### Tuning the band gap of CsRbMg2Cl6 (P-6m2) by biaxial strain in the (0001) plane

Question: at which biaxial strain in the (0001) plane does the band gap of CsRbMg2Cl6 (P-6m2) reach 5.935 eV, within 0.008 eV? Calculations with r2SCAN in GPAW 26.7.0 are used to answer it. The crystal structures had been relaxed with PBE before these calculations. Only the following settings can be checked: -3, -2, -1 and 0 %.

Run 1 was made at 0 % and gave 5.779 eV. The first run used the setting at one end of the range, and its value came out too low. Only settings on one side remain, so -2 % is next. It gives 5.885 eV.

A straight line through the last two runs reaches the target at about -2.9 %. The nearest available setting is -3 %, which gives 5.934 eV. That is within tolerance of the target, so the search stops here.